Using VASP at the r2SCAN+D3(BJ) level, I search 11 crystals of space group P2_1/c for a minimum direct gap of 3.17 eV, with a tolerance of 0.08 eV, calculating one candidate at a time.

Each candidate's mean atomic mass is known in advance, as listed in the following table.

| candidate | mean atomic mass (u) |
|---|---|
| ZnH10C10I4N2 | 27.08 |
| TeH3C4 | 22.33 |
| SnBr4 | 87.67 |
| H3SeC4 | 16.25 |
| AuTeI | 150.49 |
| AsS | 53.49 |
| S3Cl2 | 33.42 |
| SiS2 | 30.74 |
| H8SeC9 | 10.84 |
| ZnSnN2 | 53.03 |
| SnH20Se2C8Cl4 | 15.28 |

Earlier results for crystals of space group P2_1/c show that those with a higher mean atomic mass mostly have a smaller minimum direct gap. I use this trend to guide the choice of the next candidate. SiS2 is calculated first and gives 3.63 eV. With the result above the target, I move to ZnSnN2, whose mean atomic mass of 53.03 u is higher. The calculation gives 0.50 eV. Following a straight line through the last two results, the target should lie near a mean atomic mass of 34.02 u. The closest remaining candidate, S3Cl2 at 33.42 u, gives 2.09 eV. I conclude the search after three runs without finding the wanted crystal. The search rule, together with the computed values, places the required mean atomic mass between 30.74 u and 33.42 u, and none of the candidates not yet tried lies there. Of all results, the value for SiS2, 3.63 eV, came closest.